Searching crystals that contain arsenic for a given effective electron mass

Problem: find a crystal among 14 crystals that contain arsenic with an effective electron mass of 0.16 mₑ, within 0.02 mₑ. Method: calculate the effective electron mass with PBEsol in GPAW 26.7.0, candidate by candidate. Earlier calculations give the band gap of each candidate, as listed in the table below.

| candidate | band gap (eV) |
|---|---|
| Mg6As3P (R-3m) | 0.6 |
| Al2InAs3 (I-4m2) | 1.0 |
| AgAsO2 (C2/m) | 1.8 |
| Al8As7P (P3m1) | 1.6 |
| In4AsP3 (Cm) | 0.4 |
| SrCdAsF (P4/nmm) | 0.9 |
| CaMgAsI (Pmm2) | 1.0 |
| CaZn2As2 (P-3m1) | 0.4 |
| K4Mg4SbAs3 (I4mm) | 1.2 |
| RbSr2AsI2 (P-6m2) | 0.8 |
| Al3GaIn4As8 (I-4m2) | 0.4 |
| Na6Mn2AsPC2O14 (Pm) | 1.4 |
| AlGa4As5 (Cm) | 0.7 |
| Al6Sb3As2P (P31m) | 0.3 |

In crystals that contain arsenic, as earlier results show, the effective electron mass is mostly larger where the band gap is larger. This points to which candidate to take.

1. We begin with Al3GaIn4As8. Its effective electron mass comes out as 0.04 mₑ.
2. Since the value is too low, we choose AlGa4As5, whose band gap is larger, at 0.7 eV. Its result is 0.04 mₑ.
3. The value falls short of the target, which points to a crystal with a larger band gap. CaMgAsI has 1.0 eV, and its calculation gives 0.20 mₑ.
4. From a straight line through the two latest results, we expect the target near a band gap of 0.9 eV. The nearest remaining candidate is SrCdAsF, with 0.9 eV, which gives 0.16 mₑ.

No further crystals need to be checked, since this one is within the tolerance of the target.